Goal: find the share of Al replaced by Ga at which the lattice parameter c of Al2O3 (R-3c) reaches 13.057 Å, within 0.020 Å. Calculations with PBEsol in the unnamed plane-wave code. The grid of settings is fixed at 0, 25, 50, 75 and 100 %, so every run has to use one of these.

Run 1: 100 %, result 13.450 Å. Starting at an end of the range gave a value that was too high. That leaves settings on one side only. The next run uses 50 % and gives 13.199 Å. The last two runs put the target at about 22 % on a straight line. The closest setting, 25 %, gives 13.120 Å. A straight line through the last two runs reaches the target near 5 %. Nearest available setting 0 % gives 13.015 Å. Between 0 % and 25 % there is no further setting, and neither hits 13.057 Å within tolerance. Best result: 0 %, at 13.015 Å. Interpolating linearly between the two gives about 10 % for the target.